GeBiSbS4 (single layer): the biaxial strain in its plane required for a given band gap

For GeBiSbS4 (single layer), the biaxial strain in its plane was sought at which the band gap equals 0.505 eV, within 0.009 eV. The answer was obtained from PBEsol calculations in FLEUR MaX-R8.1. Runs can only be carried out at the following settings: 0, +0.5, +1 and +2 %.

A first run was made at 0 % and gave 0.689 eV. Since the first run already used an extreme setting and its value came out too high, the search could only continue in one direction. The next run was made at +1 %, which gave 0.589 eV. A linear estimate from the last two runs puts the target at about +1.84 %, so the nearest setting available, +2 %, was used next. It gave 0.501 eV. This lies within the tolerance, and the search was stopped after three runs.